A survey of films that contain silver for a prescribed electron affinity

The search covers 10 films that contain silver, of which one with an electron affinity of 6.141 eV, to within 0.090 eV, is required. Each candidate is calculated individually with PBE in GPAW 26.7.0 with local orbitals.

The band gap of each candidate is known from earlier calculations and is listed below.

```
candidate          crystal structure                     film  band gap (eV)
AgIO4(110)                     I-42m                   11.1 Å          0.546
CuAgCl2(11-20)                  P3m1                    5.9 Å          1.415
Li3Be5Ag2As5(100)                  –   9 Å, Ag at the surface          0.538
K3Ag2F5(001)                       –  14 Å, Ag at the surface          1.640
AlAgSeS(010)                      Cc                    4.2 Å          2.851
Li3AgBrCl3(100)                 I4mm                   10.3 Å          2.626
AgSbTeSe(11-20)                 P3m1                    4.2 Å          1.731
CsAg2Cl3(001)                      –  11 Å, Ag at the surface          1.377
LiAg3Cl4(100)                   C2/m                   19.1 Å          1.581
ScAgS2(11-20)                    R3m                    5.6 Å          1.562
```

Previous results for films that contain silver indicate that the electron affinity is mostly smaller where the band gap is larger. This relation informs the selection.

The first calculation, for CsAg2Cl3(001), gives an electron affinity of 5.615 eV.

Being too low, this value points to a crystal with a smaller band gap. AgIO4(110), with 0.546 eV, is calculated next and gives 6.136 eV.

With this value, the crystal meets the target of 6.141 eV and the search is complete after two runs.